**Adjustment of the thickness of a film with (010) faces to reach a chosen work function for HfTi3N2 (Amm2)**

Target: a work function of 3.558 eV for HfTi3N2 (Amm2), within 0.002 eV. The setting varied is thickness of a film with (010) faces, and each run is carried out with PBEsol in CP2K. The workflow supports runs at the following settings only: 3.5, 7, 10.4 and 13.9 Å.

The first run, at 10.4 Å, gives 3.554 eV.

The value is below the target. With only one point, the direction is not yet known, so the next run is at 7 Å, giving 3.559 eV. This lies within the tolerance, so the search ends.